### Search over shear strain between [110] and [001] for a target band gap in MgSe (rock salt)

For MgSe (rock salt), the shear strain between [110] and [001] was sought at which the band gap equals 1.26 eV to within 0.02 eV, using CP2K with PBEsol. Runs can be carried out at 0, +1.8, +3.6 and +5.4 % and at no other settings.

The first run, at 0 %, gave 1.50 eV.
A value that was too high was obtained with the first run, which used an extreme setting. Settings on one side only are left to be tried. +3.6 % was run next and yielded 1.32 eV.
Joining the last two results by a straight line puts the target at roughly +4.8 %. At +5.4 %, the nearest available setting, the result was 1.22 eV.
Neither +3.6 % nor +5.4 % gives a result within the tolerance of the target, although 1.26 eV lies between the two. No further settings are available between them. The best result is 1.22 eV, obtained with +5.4 %, and the target corresponds to about +4.7 % on a straight line between the two results.